Among 12 crystals of space group P4/m that contain oxygen, which one has a band gap of 0.78 eV? The tolerance is 0.10 eV. Candidates are calculated one after another with PBE in VASP.

For each candidate, the mean nearest-neighbour distance is already available from earlier calculations. These values are collected in the following table.

<table>
<tr><th>candidate</th><th>mean nearest-neighbour distance (Å)</th></tr>
<tr><td>Sr2ZrSnO6</td><td>2.1987</td></tr>
<tr><td>Sr2HfSnO6</td><td>2.1929</td></tr>
<tr><td>Sr4Zr3SnO12</td><td>2.2007</td></tr>
<tr><td>Sr2TiSnO6</td><td>2.1256</td></tr>
<tr><td>Li2TaVO6</td><td>1.9879</td></tr>
<tr><td>Sr2HfPbO6</td><td>2.2038</td></tr>
<tr><td>Sr2HfTiO6</td><td>2.1324</td></tr>
<tr><td>Sr2NbSnO6</td><td>2.1420</td></tr>
<tr><td>Li2TaAsO6</td><td>1.9683</td></tr>
<tr><td>Li2TaPO6</td><td>1.8868</td></tr>
<tr><td>Li2TaSbO6</td><td>2.0633</td></tr>
<tr><td>Sr4ZrSn3O12</td><td>2.1860</td></tr>
</table>

Earlier results for crystals of space group P4/m that contain oxygen show that those with a larger mean nearest-neighbour distance mostly have a larger band gap. This trend guides the choice of candidates.

1. The first candidate is Sr2HfTiO6. Its band gap comes out as 2.38 eV.
2. The value is above the target. The next candidate needs a smaller mean nearest-neighbour distance. Li2TaVO6 has 1.9879 Å and gives 0.82 eV.

This matches the target of 0.78 eV within the tolerance. It is the crystal that was sought.